Runs with PET-MAD-S 1.6+D3(BJ) in UPET are used to find the pressure at which Al2O3 (R-3c) reaches a mean nearest-neighbour distance of 1.8193 Å. A deviation of up to 0.0020 Å is accepted. The settings available for runs are 0, 5, 10, 15 and 20 GPa, and no others.

A run at 0 GPa comes first. It gives 1.8517 Å. The value so far is too high. We know that pressure usually brings the atoms closer together. This points to 10 GPa as the next setting. It gives 1.8285 Å.

A linear estimate from the last two runs points to about 14.0 GPa. We run at 15 GPa, the closest setting available. The result is 1.8182 Å. The tolerance is met, so the search ends. It took three runs in total.